### Finding the share of Si replaced by In at which W3MoSi4Ge4 (I4mm) reaches a given density of states near the Fermi level

At what share of Si replaced by In does the density of states near the Fermi level of W3MoSi4Ge4 (I4mm) reach 0.271 states/eV per atom, to within 0.004 states/eV per atom? We answer this with calculations using PBEsol in the unnamed code. Runs are available only at 0, 5, 12.5 and 25 %, and no intermediate settings may be used.

A first calculation at 12.5 % yields 0.232 states/eV per atom.
The value is below the target. Since one run alone does not show the direction, we try 25 % next and obtain 0.269 states/eV per atom.
This falls within the tolerance, and with it the search ends after two runs in all.